We wish to determine the strain along [100] under uniaxial stress that brings the volume per atom of GeSnTeSe (P4mm) to 27.443 Å³, to within 0.020 Å³. The calculations are made in VASP 6.6.1 with PBEsol. In the present case, a calculation can be run at -1.5, 0, +1.5 and +3 % only.

Our starting point is 0 %, which gives 27.109 Å³. The value so far is too low. We know that stretching a crystal usually gives it more volume, so the next setting to try is +1.5 %. It gives 27.228 Å³.

Assuming a straight line through the two most recent points, we expect the target at about +4.2 %. The run at +3 %, the nearest available setting, gives 27.436 Å³. This lies within the tolerance, and we stop the search at this point.